Which of 11 films that contain nitrogen has an ionisation energy of 4.932 eV, within 0.100 eV? The ionisation energy is calculated with PW91 in SIESTA 5.4.2, one candidate at a time. Before these calculations, the crystal structures were relaxed with PBEsol.

For every candidate, earlier calculations provide the band gap, listed below.

| candidate | crystal structure | film | band gap (eV) |
|---|---|---|---|
| YSc2InN4(100) | I-4m2 | 11.6 Å | 1.000 |
| MgGeN2(100) | Pna2_1 | 11.0 Å | 1.391 |
| B2PN(11-20) | R3m | 7.2 Å | 0.194 |
| GaInN2(010) | Pmc2_1 | 17.5 Å | 0.576 |
| BN(10-10) | wurtzite | 6.6 Å | 4.409 |
| Y2ScGaN4(010) | Cm | 8.1 Å | 0.626 |
| Al2PN(11-20) | P3m1 | 3.5 Å | 2.616 |
| Al5Ga2N7(110) | – | 11 Å, Ga at the surface | 2.492 |
| Al5B2N7(110) | – | 11 Å, B at the surface | 1.241 |
| Ga2AsN(11-20) | P3m1 | 3.6 Å | 2.064 |
| AlBN2(11-20) | R3m | 7.1 Å | 1.979 |

In earlier results for films that contain nitrogen, a higher ionisation energy mostly came with a larger band gap, so the band gap serves as a guide. Candidate one is Al5Ga2N7(110), and it gives 5.923 eV. Above target. Next is Al5B2N7(110), chosen for its smaller band gap (1.241 eV), and it gives 6.489 eV. Contrary to the rule of thumb, Al5B2N7(110) moved the result away from the target. Other factors besides band gap are at work, so the search continues. With the result too high, B2PN(11-20) follows, having a smaller band gap of 0.194 eV. It gives 4.944 eV. This crystal fits the target, and the search ends here.